Among 10 crystals that contain aluminium, we looked for a volume per atom of 11.0 Å³, within 0.4 Å³. The volume per atom was computed with PW91 in SIESTA for one candidate at a time.

The table gives the mean atomic mass, known beforehand for all candidates.

```
candidate  structure  mean atomic mass (u)
NbAlW          P-6m2                101.24
YAl2InN4        Cmmm                 39.21
TiTaAl4         Amm2                 56.12
Zr2AlC      P6_3/mmc                 55.36
GaAl3N4         P3m1                 25.84
ZrTaAlC3        Imm2                 55.86
ScAl2BN4          Pm                 20.72
AlNi2As       Pmc2_1                 54.82
AlSb        wurtzite                 74.37
GaAlP2          P3m1                 39.66
```

The choice of candidates followed a trend from earlier results for crystals that contain aluminium. In these, the mean atomic mass and the volume per atom mostly rise together. The first calculation, for AlNi2As, gives 13.7 Å³. The value is too high. The next candidate, GaAlP2, has a lower mean atomic mass of 39.66 u and gives 21.2 Å³. For GaAlP2, the value went the wrong way. The mean atomic mass alone does not decide the result. To lower the result, we chose ScAl2BN4, whose mean atomic mass is lower (20.72 u). This gives 10.2 Å³. The linear estimate for the mean atomic mass is 22.10 u. Among those left, GaAl3N4 is closest, at 25.84 u. Its value is 11.0 Å³. This is the crystal that was sought.